## Matching a target lattice parameter c of Si3Ge3N8 (Pm) through adjustment of the pressure

At which pressure does the lattice parameter c of Si3Ge3N8 (Pm) come to 7.8358 Å, within a tolerance of 0.0040 Å? Calculations with MACE-MPA-0, carried out in MACE 0.3.16, are used to answer this. Runs were possible at 0, 2, 4 and 6 GPa only, and the discussion below is confined to these settings.

Beginning at 0 GPa, the first run returns 7.8891 Å. At 4 GPa, the calculation gives 7.8372 Å. This setting was selected because the preceding value was too high and because pressure usually shortens the lattice parameters. With this result, the target of 7.8358 Å is met within the tolerance, and the search concludes after two runs.